Tuning the uniaxial stress of Zn2TeSe (R3m) by strain along [0001] under uniaxial stress

At what strain along [0001] under uniaxial stress does the uniaxial stress of Zn2TeSe (R3m) reach 0.8 GPa, within 0.2 GPa? To be settled by PBEsol calculations in VASP. The available settings are -2, -1, +1 and +2 %. No runs are possible between or beyond them.

At +2 % the result is 1.8 GPa.

+1 % next, because the value is too high and more stretching needs more tensile stress. Result: 0.9 GPa.

That meets the target of 0.8 GPa within tolerance. No further runs needed.